## Finding the biaxial strain in the (001) plane that gives NdRh3C (Pm-3m) a chosen in-plane stress

The aim is to find the biaxial strain in the (001) plane at which NdRh3C (Pm-3m) has an in-plane stress of -2.2 GPa, within 0.4 GPa. The runs use revPBE in Quantum ESPRESSO 7.5. Calculations are available only at -1.5, -0.75, +0.75 and +1.5 %.

The first run, at +0.75 %, gives 1.9 GPa. The last result was too high. In general, more stretching needs more tensile stress. This led to -1.5 % as the next setting, with a result of -4.1 GPa. A linear estimate from the last two runs puts the target near -0.79 %. The closest setting is -0.75 %, which gives -2.0 GPa. This is within the tolerance, and the search ended.